Target density of Ta5W2C7 (R-3m): determination of the strain along [1-100] under uniaxial stress

Calculations with PBE in the unnamed code determine the strain along [1-100] under uniaxial stress at which the density of Ta5W2C7 (R-3m) comes to 14.500 g/cm³, within 0.010 g/cm³. Settings other than -2, -1, 0, +1 and +2 % are not available.

At 0 %, the first result is 14.625 g/cm³.

So far the value is too high, and stretching a crystal usually lowers its density. This points to +2 %, which gives 14.497 g/cm³.

The target of 14.500 g/cm³ is met at +2 % with 14.497 g/cm³, after two runs.